Target for this search: a mean nearest-neighbour distance of 2.664 Å, within 0.030 Å, among 13 crystals of space group P-4m2. Candidates are calculated in turn with SevenNet-l3i5 in SevenNet 0.13.0. The mean atomic mass is already known for each candidate and is listed below.

```json
[
  {"candidate": "GaInP2", "mean atomic mass (u)": 61.6},
  {"candidate": "Bi2SeCl2O", "mean atomic mass (u)": 97.3},
  {"candidate": "In3AgP2Te2", "mean atomic mass (u)": 96.2},
  {"candidate": "GaInN2", "mean atomic mass (u)": 53.1},
  {"candidate": "ZrNbGe2O8", "mean atomic mass (u)": 38.1},
  {"candidate": "Zr2HfTiO8", "mean atomic mass (u)": 44.7},
  {"candidate": "MnCoNi3Pd3", "mean atomic mass (u)": 76.2},
  {"candidate": "GaAlAs2", "mean atomic mass (u)": 61.6},
  {"candidate": "Zr3HfO8", "mean atomic mass (u)": 48.3},
  {"candidate": "MnFe3CoNi3", "mean atomic mass (u)": 57.2},
  {"candidate": "GaInAs2", "mean atomic mass (u)": 83.6},
  {"candidate": "ZnGeO2", "mean atomic mass (u)": 42.5},
  {"candidate": "Ga4BiAs3", "mean atomic mass (u)": 89.1}
]
```

The choice of candidates draws on earlier results for crystals of space group P-4m2, in which those with a higher mean atomic mass mostly show a larger mean nearest-neighbour distance. For the first candidate, GaInN2, the mean nearest-neighbour distance comes out at 2.041 Å. Too low. Next is Bi2SeCl2O, whose mean atomic mass of 97.3 u is higher, with a result of 2.858 Å. Joining the last two results by a straight line gives a mean atomic mass of about 86.8 u. Ga4BiAs3, with 89.1 u, is nearest among those left and yields 2.541 Å. Next, In3AgP2Te2 is chosen, since its mean atomic mass of 96.2 u lies nearest to the 92.3 u given by a straight line through the last two results. It gives 2.682 Å. Being within the tolerance, this crystal concludes the search.